Using UPET and PET-OMat-S+D3(BJ), we sought the pressure at which the volume per atom of Ca2SiO4 (I4/mmm) comes to 10.2 Å³, with a tolerance of 0.1 Å³. The possible settings are 0, 4, 8 and 16 GPa, and no others.

First result: 10.6 Å³, at 0 GPa. Because pressure lowers the volume per atom, a result that is too high points to 8 GPa. That run gives 10.2 Å³. That is within tolerance, so no further run is needed. The search took two runs.